For GaAlAs2 (P3m1), the question is which biaxial strain in the (0001) plane brings the density to 4.505 g/cm³, within 0.008 g/cm³. This is answered by calculations with PBEsol in GPAW. Runs are limited to -2.4, -1.6, -0.8 and 0 %, and no intermediate settings are available.

The first run, at 0 %, gives 4.452 g/cm³.
Physically, stretching a crystal usually lowers its density. As the value so far is too low, the next run was made with -1.6 %, which yields 4.563 g/cm³.
A straight line through the last two runs reaches the target at about -0.76 %. The nearest available setting is -0.8 %, which gives 4.507 g/cm³.
The deviation from the target is now within the tolerance. In all, three runs were made.

A summary of these runs, in the order in which they were performed, is given in the following table.

```
strain (%)  density (g/cm³)
0                     4.452
-1.6                  4.563
-0.8                  4.507
```